# The mean nearest-neighbour distance of K2SnAs2S6 (P-3) as a function of strain along [11-20] under uniaxial stress, with a search for a target value

The question is which strain along [11-20] under uniaxial stress brings the mean nearest-neighbour distance of K2SnAs2S6 (P-3) to 2.4913 Å within 0.0004 Å. I calculate this with PET-OMat-S in UPET 0.3.1. The available settings are -1.5, -0.75, 0, +0.75 and +1.5 %, and I have no runs between them.

At 0 %, the first result is 2.4902 Å. So far the result is too low, and stretching a crystal usually moves its atoms apart. I therefore tried +0.75 % next and got 2.4912 Å. That is close enough to the target of 2.4913 Å, and the search ends here.